**Screening crystals that contain indium by transverse speed of sound**

The aim is to find, among 12 crystals that contain indium, one whose transverse speed of sound is 3.01 km/s within 0.10 km/s. Candidates are done one at a time, with PET-MAD-S 1.6 in UPET. The candidates and their known mean atomic mass are as follows:

```
candidate          mean atomic mass (u)
InBAsP (Pmm2)                        58
GaInSb2 (R-3m)                      107
AlGaIn4P6 (Cm)                       62
In2TeS (Pmn2_1)                      97
InB3P4 (P-43m)                       34
InAuS3 (Cc)                          82
Al3InSb2P2 (Fmm2)                    63
Sc4InN5 (R-3m)                       36
ScInN2 (P4/mmm)                      47
AlIn5SbAs3P2 (P1)                    84
Y2AlIn5 (I4/mmm)                     97
YIn3 (Cu3Au type)                   108
```

Among crystals that contain indium, those with a higher mean atomic mass mostly have a lower transverse speed of sound. Earlier results show this. The search uses it.

1. The search starts with InAuS3. The result is 1.69 km/s.
2. The value is too low. So the next pick is InBAsP, whose mean atomic mass is lower, at 58 u. It gives 2.99 km/s.

This crystal matches the target. The search ends after two runs.